### Searching among crystals that contain zirconium for a chosen net spin moment per atom

The aim is to find which of 8 crystals that contain zirconium has a net spin moment per atom of 0.933 μB, within 0.040 μB. The net spin moment per atom is calculated with AM05 in SIESTA, one candidate at a time. Before these calculations, all structures were relaxed with PBEsol.

Previous calculations supply the density of states near the Fermi level of all candidates, as shown in the table below.

```
candidate            DOS within 0.2 eV of the Fermi level (states/eV per atom)
ZrHfCrN3 (P3m1)                                                           0.32
ZrNbVN3 (Imm2)                                                            0.55
Ba2ZrRuO6 (P4/mmm)                                                        0.49
La2ZrCoO6 (P4/mmm)                                                        0.17
Sr2ZrRuO6 (I4/m)                                                          0.28
ZrMnGa2 (Cmmm)                                                            0.62
ZrFe2 (cubic Laves)                                                       0.86
ZrMnNi2 (Amm2)                                                            0.78
```

Earlier results for crystals that contain zirconium show that those with a higher density of states near the Fermi level mostly have a larger net spin moment per atom. This trend guides the choice of the next candidate.

The search starts with ZrMnGa2. Its calculated net spin moment per atom is 0.635 μB.

As the result falls short of the target, we turn to a crystal with a higher density of states near the Fermi level, namely ZrMnNi2 (0.78 states/eV per atom), which yields 0.930 μB.

This crystal is therefore the one that was looked for, and the search ends here.